### Share of Te replaced by P and the Debye temperature of LaTe (rock salt)

Calculations with PBEsol in VASP show at which share of Te replaced by P the Debye temperature of LaTe (rock salt) comes to 234 K, within 5 K. Only the settings 25, 50, 75 and 100 % are available for runs.

First, a run at 50 %. It gives 267 K. The value is too high. A single run gives no direction, so we try 25 %. The result is 234 K. The value falls within the tolerance. The search took two runs in all.